## Dependence of the lattice parameter a of BaPb (Cmcm) on the share of Ba replaced by Sr and choice of a working point

For BaPb (Cmcm), the share of Ba replaced by Sr is to be found at which the lattice parameter a comes to 5.31 Å ± 0.01 Å. Each setting is calculated with PBE in Quantum ESPRESSO 7.5. The possible settings for a run are limited to 0, 25, 50, 75 and 100 %, so the answer has to be found among these values.

The first run, at 75 %, gives 5.18 Å.

Since the result is too low and the direction of change is not yet known, a second setting, 100 %, is tested. It gives 5.12 Å.

Assuming a straight-line dependence through the last two runs, the target would be met at about 21 %. At 25 %, the nearest available setting, the result is 5.31 Å.

This value satisfies the tolerance, so the protocol stops at this point.